### Sifting through films that contain oxygen for a given electron affinity

Which of 16 films that contain oxygen has an electron affinity of 2.68 eV, within 0.20 eV? Calculations with r2SCAN in VASP, one candidate at a time, can find out.

Each candidate's band gap has been calculated before, and the values are listed below.

```
candidate        crystal structure    film  band gap (eV)
ZrTiO4(100)                   Pmma   9.7 Å            2.6
SiGeO4(001)                     C2   6.3 Å            3.6
Ba2YNbO6(110)                Fm-3m   5.9 Å            2.8
Li2SiO3(110)                Cmc2_1  14.0 Å            5.0
Zn2SnO4(010)                  Pbam   4.9 Å            2.2
MgO(110)                 rock salt   8.8 Å            2.7
KAlMo2O8(10-10)              P-3m1   4.9 Å            0.5
ScOF(010)                   P2_1/c   7.7 Å            3.1
ZrO2(101)                 P4_2/nmc   5.9 Å            4.1
AgReO4(001)                 I4_1/a   5.7 Å            2.2
La3LuO6(010)                    Cm   3.8 Å            3.2
MgGeO2(001)                   Pnma   5.0 Å            3.3
CdGeO3(11-20)                 R-3c   5.3 Å            1.7
BeO(001)                  P4_2/mnm  13.4 Å            6.2
CdTiO3(10-11)                  R-3   8.7 Å            3.1
BiVO4(110)                I4_1/amd   5.2 Å            3.6
```

Guided by earlier results for films that contain oxygen, the search relies on the finding that those with a larger band gap mostly show a smaller electron affinity.

To begin, CdGeO3(11-20) is calculated. Its electron affinity is 4.69 eV. Too high, then. Next is MgGeO2(001), whose band gap of 3.3 eV is larger, and it yields 2.89 eV. Above the target, then. Next in line is SiGeO4(001), chosen for its larger band gap of 3.6 eV, and it gives 4.78 eV. Against expectation, SiGeO4(001) lands further from the target. Clearly band gap alone does not decide the outcome, and the search continues. Since the value is above the target, Li2SiO3(110) follows, its band gap of 5.0 eV being larger. It returns 1.05 eV. A linear estimate aims at a band gap of about 4.4 eV, and ZrO2(101), at 4.1 eV, is the nearest candidate remaining. It gives 2.80 eV. This is the crystal the search was looking for, found after five runs.